The search covers 10 crystals of three elements and looks for a band gap of 6.00 eV within 0.20 eV. Each candidate is calculated in turn with optB88-vdW in VASP. Geometries were relaxed with PBE in a preceding step.

Known mean atomic mass for all candidates:

| candidate | mean atomic mass (u) |
|---|---|
| Zr3HfO8 (Pmm2) | 48.35 |
| TaSbO5 (Cmcm) | 54.67 |
| ZrGa6W (C2/m) | 86.68 |
| Sc3InC (Pm-3m) | 52.34 |
| NbAsO4 (Pnna) | 38.64 |
| In2PO5 (P-1) | 42.58 |
| TaNO (P2_1/c) | 70.32 |
| Na2MoO4 (Cmcm) | 29.42 |
| AlBO3 (R-3c) | 17.16 |
| HgZnTe2 (P3m1) | 130.29 |

Among crystals of three elements, earlier results show that a higher mean atomic mass mostly goes with a smaller band gap. This guides the choice of candidates.

Starting with NbAsO4, the result is 2.47 eV. This is too low, so the next candidate has a lower mean atomic mass: AlBO3, with 17.16 u. It gives 5.94 eV. With this crystal the target 6.00 eV is met, and the search ends after two runs.